**The biaxial strain in the (001) plane that gives MgCuSb (half-Heusler) a chosen in-plane stress**

At which biaxial strain in the (001) plane does the in-plane stress of MgCuSb (half-Heusler) come to -0.7 GPa, within 0.2 GPa? Calculations with PBE in GPAW answer this. Only the settings -1.5, -0.75, +0.75 and +1.5 % are available for this search.

The search begins at -1.5 %, which yields -1.7 GPa. The current value is too low. It is known that more stretching needs more tensile stress. This points the search to -0.75 %, and the run there gives -0.8 GPa. This result is close enough to -0.7 GPa, and the search ends after two runs.